**A target effective electron mass among crystals of four elements**

We search 16 crystals of four elements for an effective electron mass of 0.25 mₑ, with a tolerance of 0.05 mₑ. Candidates are calculated one by one using LDA in VASP 6.6.1.

The following table gives the minimum direct gap of the candidates, taken from earlier calculations.

| candidate | structure | minimum direct gap (eV) |
|---|---|---|
| ZrSiGeO6 | P2 | 4.6 |
| SrZrAl2O6 | R32 | 3.6 |
| Si2SnPbO8 | Pmmm | 1.0 |
| KTi2BiO6 | Pmm2 | 2.7 |
| Na2CaH2Cl2 | P4/mmm | 2.2 |
| BaSrHf2O6 | Amm2 | 3.8 |
| Li2ZrMoO6 | R-3 | 2.4 |
| Na2CdSe2O6 | R-3m | 3.9 |
| Zn5CdHg2S8 | Pm | 0.9 |
| YScB2O6 | R-3 | 4.6 |
| LaYMgO4 | I4mm | 2.7 |
| Mg4ZnCdO6 | P2/m | 2.8 |
| YAlGa2As4 | Pm | 0.7 |
| Ga2Cd3SiO8 | Cm | 0.8 |
| Cs2LiLuCl6 | R-3m | 5.0 |
| Ti2SnPb3O9 | Cm | 2.5 |

Within crystals of four elements, earlier results show that the effective electron mass is mostly larger when the minimum direct gap is larger. Candidates are chosen with this in mind.

Starting with ZrSiGeO6, we get 0.67 mₑ. We need a lower value and therefore a smaller minimum direct gap. The next candidate, SrZrAl2O6 (3.6 eV), yields 1.41 mₑ. SrZrAl2O6 does not follow the rule of thumb: its result lies further from the target. Other factors besides the minimum direct gap matter, so we continue. Since the value is above the target, the next choice is Ga2Cd3SiO8, whose minimum direct gap is smaller at 0.8 eV. The result is 0.20 mₑ. The result matches the target of 0.25 mₑ, so this is the crystal sought. The search ends after three runs.